Which of 11 crystals of space group P-3m1 has a maximum zone-centre phonon frequency without LO shift of 855.4 cm⁻¹, within 30.0 cm⁻¹? The maximum zone-centre phonon frequency without LO shift is calculated with PBE in the unnamed code, one candidate at a time. Earlier calculations give the following mean nearest-neighbour distances for the candidates.

```
candidate   mean nearest-neighbour distance (Å)
Cs2LiPb3I9                                 3.40
CdSnPb4Te6                                 3.21
LaLu2BiO6                                  2.24
LaScAl2O6                                  1.95
WMo2                                       2.74
BaEuSi4                                    2.66
Sn3Bi2                                     3.22
LaSc2BiO6                                  2.14
V2Ag4O7                                    1.91
NbAlN2                                     2.10
LaLuAl2O6                                  1.96
```

The mean nearest-neighbour distance serves as a guide here, since earlier results for crystals of space group P-3m1 show that a larger mean nearest-neighbour distance mostly comes with a lower maximum zone-centre phonon frequency without LO shift.

The first candidate is Cs2LiPb3I9, with a maximum zone-centre phonon frequency without LO shift of 120.0 cm⁻¹. Below the target. Next is LaLuAl2O6, whose mean nearest-neighbour distance is smaller at 1.96 Å, with a result of 847.9 cm⁻¹. This crystal is the one sought, and the search ends here.